At what pressure does AlGaIn2O6 (R3) reach a lattice parameter c of 13.35 Å, to within 0.02 Å? Calculations with PBEsol in VASP 6.6.1 can settle this. For this one, runs can be done at 0, 3, 6, 9 and 12 GPa and nowhere in between.

A first calculation at 0 GPa comes out at 13.59 Å.

At this point the result is too high. The physics helps here: pressure usually shortens the lattice parameters. So 6 GPa is the sensible next step, and it returns 13.36 Å.

That is within the tolerance, so the search stops here.